# Searching crystals of space group Imm2 that contain indium for a target volume per atom

Which of these 8 crystals of space group Imm2 that contain indium comes to a volume per atom of 26.06 Å³, within 0.70 Å³? Each is calculated in turn with SevenNet-l3i5 using SevenNet.

Each candidate's mean atomic mass is already available, as listed here.

\begin{tabular}{lr}
\hline
candidate & mean atomic mass (u) \\
\hline
Ga4InP5 & 54.86 \\
EuAl2In2 & 87.11 \\
SrGa2In2 & 91.34 \\
Ga2In3As2P3 & 72.67 \\
ScAl2InO6 & 30.97 \\
YSc2In2N5 & 47.85 \\
AlIn2SbAs2 & 88.04 \\
In3Sb2As & 110.48 \\
\hline
\end{tabular}

Earlier results for crystals of space group Imm2 that contain indium show that those with a higher mean atomic mass mostly have a larger volume per atom. This guides the choice among the candidates.

We begin with YSc2In2N5. Its volume per atom comes out as 12.85 Å³. The last value is too low. A higher mean atomic mass points to SrGa2In2, at 91.34 u, which gives 25.88 Å³. The search stops here, since this crystal meets the requirement. It took two runs.